Which of 12 crystals of space group R3m that contain sulfur has a mean nearest-neighbour distance of 2.39 Å, within 0.02 Å? Calculations in MACE with MACE-MPA-0+D3(BJ) answer this, one candidate after another. The following table gives one known value per candidate, the mean atomic mass.

| candidate | mean atomic mass (u) |
|---|---|
| GaIn3Se2S2 | 79.53 |
| CdPbSeS | 107.66 |
| Mg2Zn3Se2S3 | 49.89 |
| InS | 73.44 |
| Ga2SeS | 62.62 |
| Sb2Te2S | 106.16 |
| In8SeS7 | 76.37 |
| ZnGa2S4 | 47.58 |
| Zn3Be2Se2S3 | 46.83 |
| ZnS | 48.72 |
| Sb4Te3S3 | 96.60 |
| MgCdSeS | 61.94 |

Among crystals of space group R3m that contain sulfur, a higher mean atomic mass mostly goes with a larger mean nearest-neighbour distance. Earlier results show this. We use it to choose the next candidate. The first crystal tried is GaIn3Se2S2. The result is 2.56 Å. The value is too high. We therefore choose a crystal with a lower mean atomic mass. That crystal is Ga2SeS, with 62.62 u. It gives 2.40 Å. The value meets the target of 2.39 Å. The search ends with this crystal.